Sought: a crystal among 15 crystals that contain aluminium with a band gap of 3.056 eV, to within 0.100 eV. Calculations use vdW-DF-C09 in SIESTA, one candidate after another. From earlier calculations, the mean nearest-neighbour distance of every candidate is already known.

| candidate | mean nearest-neighbour distance (Å) |
|---|---|
| YAl3P2N2 (Cm) | 2.080 |
| Al3Ni2Rh (P4/mmm) | 2.514 |
| AlMoN2 (P-3m1) | 2.064 |
| Al3Pt2 (P-3m1) | 2.532 |
| Al2Se3 (P-3m1) | 2.527 |
| ScAlN2 (P4/mmm) | 2.153 |
| AlGa5N6 (Cm) | 1.940 |
| Al3InBP5 (Cm) | 2.247 |
| Al3RhIr2 (P4/mmm) | 2.593 |
| AlBP2 (P-6m2) | 2.120 |
| Al2Cu2SeS3 (C2) | 2.297 |
| YAl3N4 (Cm) | 1.942 |
| AlGaIn2S6 (P-6m2) | 2.447 |
| AlBN2 (R3m) | 1.651 |
| Al6Ni2CuPt3 (Cmmm) | 2.593 |

The choice rests on earlier results for crystals that contain aluminium, in which a larger mean nearest-neighbour distance mostly comes with a smaller band gap.

1. Al3Ni2Rh comes first. Its band gap is 0.000 eV.
2. That lies below the target. Choosing a smaller mean nearest-neighbour distance leads to AlGa5N6, at 1.940 Å, which gives 2.160 eV.
3. By a straight line through the last two results, the target lies at a mean nearest-neighbour distance of roughly 1.702 Å. Next is AlBN2 (1.651 Å), with a result of 3.086 eV.

This crystal is the one that was looked for, so the search ends here.